For In2TeSe (single layer), the question is which biaxial strain in its plane brings the maximum zone-centre phonon frequency without LO shift to 209.18 cm⁻¹, within 0.40 cm⁻¹. Runs with r2SCAN in the unnamed code settle it. We are restricted to the settings 0, +0.75, +1.5 and +2.25 %, since these are the only ones for which calculations can be run.

We begin at 0 % and obtain 212.06 cm⁻¹. A value that is too high at the very edge of the range leaves only one side to search. Of the settings on that side, +0.75 % comes next. It gives 209.34 cm⁻¹. This is close enough to the target, and no further run is needed.